This section searches 13 crystals of four elements for one with a Young's modulus of 50 GPa. A deviation of 10 GPa is allowed. Each candidate is calculated separately with PET-OMat-S in UPET. The table below lists the volume per atom of each candidate. These values come from earlier calculations.

```
candidate,structure,volume per atom (Å³)
Al3GaSb2As2,P-4m2,26.69
CdCo2SnO6,R3,10.92
Ti2VMoSi8,C222,13.64
GaInBAs3,Imm2,21.88
MgZn2Cd3S6,P3m1,23.61
ZnAg2GeTe4,I-4,31.51
Hf2VCN2,Imm2,11.09
Al5GaAs3P3,Cm,22.16
Fe2Ni8PdPt,P2/m,11.81
ZrHfNbN3,P3m1,11.61
Cd2Fe3Ni3C2,P4mm,11.53
ZrNbCN,Pmmm,11.88
Fe3NiSbAs7,Pm,16.18
```

We use a trend to guide the search. For crystals of four elements, earlier results link a larger volume per atom to a lower Young's modulus in most cases. The first crystal to be calculated is Cd2Fe3Ni3C2. It gives 180 GPa. The value lies above the target. A crystal with a larger volume per atom is therefore next. This is GaInBAs3, at 21.88 Å³. The result is 98 GPa. The last two results define a straight line. On this line, the target lies at a volume per atom of about 27.94 Å³. The next candidate is Al3GaSb2As2, with 26.69 Å³. It gives 82 GPa. This is too high. The next choice is ZnAg2GeTe4, which has a larger volume per atom of 31.51 Å³. Its result is 40 GPa. The target of 50 GPa is met within the tolerance. The search over crystals took four runs.